Among 9 crystals of space group C2/m that contain oxygen, we seek one whose effective hole mass is 1.2 mₑ, within 0.1 mₑ. Calculations with LDA in CP2K 2026.2 check the candidates one at a time.

Earlier calculations supply one number per candidate: its band gap. The table gives these numbers.

\begin{tabular}{lr}
\hline
candidate & band gap (eV) \\
\hline
V2Zn2O7 & 1.802 \\
AlGaO3 & 3.462 \\
Sn2OF2 & 2.118 \\
ZrGe3O8 & 2.128 \\
Ge3PbO8 & 0.757 \\
Ge3SnO8 & 1.567 \\
ScInO3 & 2.907 \\
Bi4BrNO4 & 0.358 \\
Ga4GeO8 & 2.305 \\
\hline
\end{tabular}

For crystals of space group C2/m that contain oxygen, earlier results point one way. When the band gap is larger, the effective hole mass is mostly larger too. That helps decide which candidate to try. First up is V2Zn2O7, with an effective hole mass of 2.4 mₑ. To bring the value down, we need a smaller band gap. Ge3PbO8 has 0.757 eV and gives 1.5 mₑ. Draw a straight line through the last two points. It reaches the target at a band gap of roughly 0.409 eV. Bi4BrNO4, at 0.358 eV, is the closest match left. It gives 0.8 mₑ. The search has not found the crystal it was after. Its band gap should be between 0.358 eV and 0.757 eV, judging by the results so far and by the rule that steered the search. None of the candidates not yet tried lies there. The nearest result was for Ge3PbO8, at 1.5 mₑ.